At which pressure does GeO2 (rutile) reach a density of 6.24 g/cm³, within 0.02 g/cm³? We answer that by running PBEsol calculations in VASP. We can only run it at 0, 4, 8 and 16 GPa, so those are the settings to pick from.

We start at 0 GPa and get 6.14 g/cm³. So far the result is too low. The physics helps here: pressure raises the density. Following that, we pick 8 GPa, which comes out at 6.35 g/cm³.

A linear estimate based on the last two runs says about 3.8 GPa. The nearest setting we have is 4 GPa, giving 6.25 g/cm³. That lands inside the tolerance around the target of 6.24 g/cm³, so we stop.